To determine the biaxial strain in the (0001) plane at which Si3N4 (P6_3/m) attains a maximum zone-centre phonon frequency without LO shift of 996.12 cm⁻¹, within 3.00 cm⁻¹, a series of PBEsol calculations was carried out in VASP. Only the settings 0, +1.2, +2.4 and +3.6 % can be examined, as the runs are restricted to these values.

The search begins at 0 %, where the value is 1040.69 cm⁻¹.

With the first run placed at one end of the range of settings and its result too high, the remaining candidates all lay on one side, and the following run, at +1.2 %, gave 1019.40 cm⁻¹.

According to a linear estimate from the last two runs, the target lies near +2.5 %. At +2.4 %, the nearest setting available, the calculation yields 996.74 cm⁻¹.

That result falls within the tolerance, which brought the search to an end.